TaW3Mo2 (Cm): volume per atom controlled by strain along [010] under uniaxial stress

At which strain along [010] under uniaxial stress does TaW3Mo2 (Cm) attain a volume per atom of 15.971 Å³, to within 0.009 Å³? This was determined from EAM calculations performed with LAMMPS. Calculations are available only at the following settings: -3, -2, -1 and 0 %.

At 0 %, the calculation gives 16.151 Å³. It is known that stretching a crystal usually gives it more volume. As the value so far was too high, the search moved to -2 %, where the result was 16.027 Å³. The straight line through the last two points meets the target at roughly -2.9 %. We therefore ran -3 %, the nearest available setting, and obtained 15.971 Å³. The result is within the tolerance, so no further runs were required.

The following table gathers the runs described above, arranged in the order in which they were made.

| strain (%) | volume per atom (Å³) |
|---|---|
| 0 | 16.151 |
| -2 | 16.027 |
| -3 | 15.971 |